Runs with PBEsol in VASP are used to find a crystal with a density of states near the Fermi level of 1.01 states/eV per atom, within 0.02 states/eV per atom. There are 10 crystals of space group Amm2 that contain rhodium to choose from, and they are calculated one at a time. The following table gives the mean nearest-neighbour distance of each candidate. The values come from earlier calculations.

| candidate | mean nearest-neighbour distance (Å) |
|---|---|
| Al3NiPtRh | 2.53 |
| Co7Rh | 2.43 |
| Al5Rh | 2.66 |
| TiNbAl3RhRu4 | 2.56 |
| Co3Ni2Rh | 2.47 |
| RhMo7 | 2.60 |
| TiTaNb2Rh4 | 2.63 |
| RhRu7 | 2.62 |
| Co3Rh3W2 | 2.55 |
| Co5RhW2 | 2.49 |

Within crystals of space group Amm2 that contain rhodium, the density of states near the Fermi level is mostly lower where the mean nearest-neighbour distance is larger. This rule from earlier results directs the search.

Candidate 1 is Co3Rh3W2, with a density of states near the Fermi level of 0.67 states/eV per atom. The value is below the target. The next candidate should have a smaller mean nearest-neighbour distance. Co7Rh has 2.43 Å, and it gives 1.02 states/eV per atom. This value is close enough to the target. No further crystal is checked.